Here the question is at what pressure the maximum zone-centre phonon frequency without LO shift of SiGe2Sn (Pmm2) comes to 342.6 cm⁻¹ within 2.0 cm⁻¹, and it is answered by GFN1-xTB calculations run in tblite 0.8.0. Runs are restricted to 0, 1, 2, 3 and 4 GPa.

The search begins at 0 GPa, where the result is 339.5 cm⁻¹.

The first run was made at one end of the available range, and its result was too low. Only settings on one side of it therefore remain, and the next run uses 1 GPa, which gives 347.7 cm⁻¹.

Between the adjacent settings 0 GPa and 1 GPa the results enclose 342.6 cm⁻¹ without either lying within the tolerance. A linear estimate between them gives about 0.4 GPa. The closest of the computed results is 339.5 cm⁻¹, obtained for 0 GPa.